Calculations with PBE in CP2K are made, one candidate after another, to find which of 13 crystals of space group Cm that contain nitrogen reaches an effective hole mass of 0.52 mₑ within 0.04 mₑ. Structural relaxation preceded these calculations and was carried out with PBEsol. For each of the candidates, the band gap is already known from previous calculations and is shown below.

```
candidate   band gap (eV)
YSc3Ga2N6             2.0
YSc3Al2N6             2.1
YSc3B2N6              2.1
HfTiN2O               1.6
Sc3Al2GaN6            2.6
YScAlN3               0.5
Sc2AlInN4             1.3
YSc4AlInN7            0.7
YSc2InN4              0.8
Sc3GaInN5             1.1
Sc6AlInN8             0.5
AlGaB2N4              4.0
ZrTiN2O               1.2
```

Within crystals of space group Cm that contain nitrogen, earlier calculations show that a larger effective hole mass mostly accompanies a larger band gap. Candidates are chosen with this in mind. The first calculation concerns YScAlN3, and the result is 0.42 mₑ. This is too low, so a crystal with a larger band gap is taken next: YSc2InN4, whose band gap is 0.8 eV. It gives 0.42 mₑ. The value lies below the target. The search therefore turns to Sc3GaInN5, whose band gap of 1.1 eV is larger, and obtains 0.50 mₑ. This crystal therefore meets the requirement, and the search ends.